# The biaxial strain in the (111) plane that brings Be4TeO7 (F-43m) to a chosen band gap

At what biaxial strain in the (111) plane does the band gap of Be4TeO7 (F-43m) reach 2.204 eV, within 0.008 eV? Calculations with r2SCAN in VASP 6.6.1 answer the question. The atomic positions and cells come from an earlier relaxation with PBEsol. Runs were possible at a fixed set of values, namely -1.5, -1, -0.5 and 0 %.

At -1 %, the first calculation yields 2.257 eV.

Too high, then. One point alone does not reveal the direction, so the next run is at -1.5 %. It returns 2.309 eV.

Drawing a straight line through the last two results points to about -0.49 %. The closest setting we can use is -0.5 %. It gives 2.204 eV.

The value falls within the tolerance. With three runs, the search is complete.